A search of crystals of the WC type for a given elastic constant C44

Among 14 crystals of the WC type, one is to be found whose elastic constant C44 equals 122.0 GPa within a tolerance of 9.0 GPa. The candidates are calculated one after another, with PBE in VASP.

The table below lists the formation energy of the candidates, taken from earlier calculations.

```
candidate,formation energy (eV/atom)
WP,-0.407
MoN,-0.333
TaN,-1.151
NbN,-1.175
MoC,-0.190
YTe,-1.301
TaP,-0.944
MoP,-0.679
HfS,-1.506
NiPd,0.091
HfMn,0.244
MoSb,0.252
ZnCd,0.095
MgCd,-0.068
```

For crystals of the WC type, earlier results indicate that the elastic constant C44 is mostly lower where the formation energy is higher. This trend is used in choosing the next candidate.

1. The first candidate chosen is MoC. Its elastic constant C44 is calculated as 252.6 GPa.
2. As the result is too high, MoSb is taken next, its formation energy of 0.252 eV/atom being higher. The calculation gives 125.2 GPa.

This result is within the tolerance of the target, so the search among the crystals is complete.